Finding the share of P replaced by S at which Al2PN (R3m) reaches a given lattice parameter a

We want to find the share of P replaced by S that brings the lattice parameter a of Al2PN (R3m) to 3.4824 Å, with a tolerance of 0.0010 Å, using PBE calculations in the unnamed plane-wave code. Runs are available only at 0, 6.25, 12.5 and 25 %, and no intermediate settings may be used.

Our first run is made at 25 %, and it gives 3.4597 Å. The value from the first run, made at an extreme setting, is too low. Because no setting lies further out on that side, the search must turn toward the others, and the next run, with 12.5 %, gives 3.4754 Å.

From a linear estimate through the last two runs, the target should lie near 6.9 %. The closest setting on offer is 6.25 %, which gives 3.4761 Å. We are closer but not yet there, so we continue in the same direction to 0 %, where we find 3.4826 Å. Since this is close enough to the target of 3.4824 Å, no further runs are needed.